Here's the question: at which biaxial strain in its plane does the electron affinity of WS2 (single layer) reach 4.3 eV, to within 0.1 eV? We answer it with revPBE calculations in SIESTA 5.4.2. Before guessing, remember that the setting can only be 0, +0.75, +1.5 and +3 %, because those are the runs we are able to do.

First we try 0 %, which gives 3.8 eV. Look at where we started: an end of the range, and the value was already too low. Only one direction is left, so we go to +1.5 %, which gives 4.0 eV. Drawing a straight line through these two points, the target falls at roughly +3.75 %. We go to +3 %, the closest setting we can use, and get 4.3 eV. Close enough to 4.3 eV, and the search ends after three runs.

Below is every run from the steps above, kept in the order they happened.

| strain (%) | electron affinity (eV) |
|---|---|
| 0 | 3.8 |
| 1.5 | 4.0 |
| 3 | 4.3 |